The question: which of 13 crystals of four elements has a band gap of 4.202 eV, within 0.200 eV? The band gap is calculated with r2SCAN in VASP 6.6.1, one candidate at a time. These calculations use structures that were relaxed with PBE. Each candidate's mean atomic mass is known in advance, as follows:

```
candidate            mean atomic mass (u)
Ba2CuSb2O6 (I4/mmm)                  61.6
HfVAsP (Imm2)                        83.8
KScZn2F8 (Cm)                        30.6
Zr2TiPb3O9 (P3m1)                    66.4
CsLiNb2O6 (R3)                       42.2
LuTiSeO6 (P312)                      44.2
Ca6SbPCl6 (P4/mmm)                   43.3
ZrHfTi2O8 (P-4m2)                    41.1
Al2GaInO6 (P-6m2)                    33.5
KAs4ClO6 (P6/mmm)                    39.2
TiPbAsN (P3m1)                       86.0
KZr2BiO6 (P4/mmm)                    52.7
MgZrAl2O6 (R32)                      26.5
```

Earlier results for crystals of four elements show a trend. Those with a higher mean atomic mass mostly have a smaller band gap. We use this to guide the choice.

We start with TiPbAsN. The result is 0.000 eV. Too low. The next choice is ZrHfTi2O8, whose mean atomic mass is lower, at 41.1 u. Its result is 2.731 eV. Below the target, so we move to a lower mean atomic mass. MgZrAl2O6 (26.5 u) yields 4.272 eV. This crystal is the one sought. The search took three runs.